## Searching among crystals that contain chlorine for a crystal with a chosen density of states near the Fermi level

Calculations at the r2SCAN level in VASP are used here to find, one by one, which of 12 crystals that contain chlorine has a density of states near the Fermi level of 0.519 states/eV per atom, within 0.010 states/eV per atom. As input, the calculations used structures previously relaxed with PBE+D3(BJ).

The table gives the known mean atomic mass of every candidate.

| candidate | structure | mean atomic mass (u) |
|---|---|---|
| MgMnPCl | R3m | 36.42 |
| NiRuCl6 | C2 | 46.56 |
| NbBi2SbCl2 | P3m1 | 117.25 |
| In4P3Cl3 | P-1 | 65.86 |
| NbSbP2Cl2 | P3m1 | 57.92 |
| BeCuCl4 | P-4m2 | 35.73 |
| VAsCl | P3m1 | 53.77 |
| MgCuPCl | R3m | 38.57 |
| NbSbAs2Cl2 | P3m1 | 72.57 |
| NiIrCl6 | C2 | 57.95 |
| ZnCuCl4 | P-4m2 | 45.12 |
| RuWAs2Cl2 | P-6m2 | 84.28 |

In earlier results for crystals that contain chlorine, mean atomic mass and density of states near the Fermi level mostly rise together: a higher mean atomic mass goes with a higher density of states near the Fermi level. This guides the choice.

For the first candidate, NiRuCl6, the density of states near the Fermi level comes out at 0.282 states/eV per atom. The value lies below the target. A candidate with a higher mean atomic mass is needed. RuWAs2Cl2, at 84.28 u, gives 0.427 states/eV per atom. From the last two results, a straight line points to a mean atomic mass of about 108.21 u. Closest to that is NbBi2SbCl2, with 117.25 u, which gives 0.522 states/eV per atom. Being within the tolerance, this crystal concludes the search.